# Adjustment of biaxial strain in the (0001) plane to obtain a prescribed in-plane stress for GaIn2As3 (P6_3mc)

This section describes a search for the biaxial strain in the (0001) plane that brings the in-plane stress of GaIn2As3 (P6_3mc) to -1.20 GPa, with a tolerance of 0.10 GPa. All runs use PBE in VASP 6.6.1. Runs are restricted to the settings -1, -0.5, +0.5 and +1 %.

The first run is made at -0.5 % and gives -0.58 GPa. The value obtained so far is too high. Since more stretching needs more tensile stress, the next run is made with -1 %, which gives -1.18 GPa. The target is thereby met within the tolerance, so no further runs are made.